Target: a density of states near the Fermi level of 0.311 states/eV per atom, within 0.020 states/eV per atom, among 10 crystals that contain tungsten. Method: PBEsol in CP2K, one candidate per run. Lattice and atomic positions were taken from an earlier relaxation carried out with PBE.

The table gives the known mean atomic mass of all candidates.

| candidate | structure | mean atomic mass (u) |
|---|---|---|
| Hf2TiWC4 | C2/m | 80 |
| VWCN | Pmm2 | 65 |
| VWSi4 | Cmmm | 58 |
| TaWN2 | Imm2 | 98 |
| Pt3W | I4/mmm | 192 |
| WSiC2 | R3m | 59 |
| PdWGe | P-62m | 121 |
| VW | Cmmm | 117 |
| Nb2WMo | Pmm2 | 116 |
| KCuWN2 | P-4m2 | 63 |

In earlier results for crystals that contain tungsten, those with a higher mean atomic mass mostly also had a higher density of states near the Fermi level. This trend is used to decide which candidate to try next. We start with Nb2WMo. Its density of states near the Fermi level comes out as 0.601 states/eV per atom. The result lies above the target, which points to a lower mean atomic mass. The next candidate is VWCN, with 65 u, and it gives 0.131 states/eV per atom. A linear estimate from the last two results places the target near a mean atomic mass of 85 u. The closest remaining candidate is Hf2TiWC4, with 80 u, which yields 0.305 states/eV per atom. With this the search is complete. This crystal meets the target of 0.311 states/eV per atom within the tolerance.